Search over 13 crystals of space group I-42d for a longitudinal speed of sound of 9.53 km/s, to within 0.20 km/s. Calculations: PBEsol in VASP, one crystal at a time.

Each candidate's mean atomic mass, known beforehand, is listed below.

| candidate | mean atomic mass (u) |
|---|---|
| B2SeC | 28.2 |
| LiGaTe2 | 83.0 |
| BeGeN2 | 27.4 |
| AgGaS2 | 60.4 |
| ZnCdTe2 | 108.2 |
| NaSbN2 | 43.2 |
| InCuTe2 | 108.4 |
| SiS2 | 30.7 |
| LiPN2 | 16.5 |
| InCuSe2 | 84.1 |
| ZnGeAs2 | 72.0 |
| BeSnSb2 | 92.8 |
| BSi2As | 35.5 |

Earlier results for crystals of space group I-42d show that those with a higher mean atomic mass mostly have a lower longitudinal speed of sound. Used this to choose the next candidate.

First candidate: ZnGeAs2, longitudinal speed of sound 4.78 km/s. Result below target. Next candidate LiPN2, whose mean atomic mass of 16.5 u is lower. It gives 9.61 km/s. Match found: this is the crystal that was looked for. Search closed.